The task: find the biaxial strain in the (111) plane at which Ga3InSb4 (P-43m) has a density of 5.447 g/cm³, within 0.009 g/cm³. We calculate with PBE in VASP. We restrict the search to -2.25, -1.5, -0.75 and 0 %, since these are the only settings at which a run is possible.

The first run, at -0.75 %, gives 5.382 g/cm³. So far the result is too low. We know that stretching a crystal usually lowers its density. This points us to -2.25 %, and the run there gives 5.506 g/cm³. The last two runs, joined by a straight line, put the target at about -1.54 %. We take -1.5 % as the nearest setting and find 5.444 g/cm³. With this value inside the tolerance, the search is complete after three runs.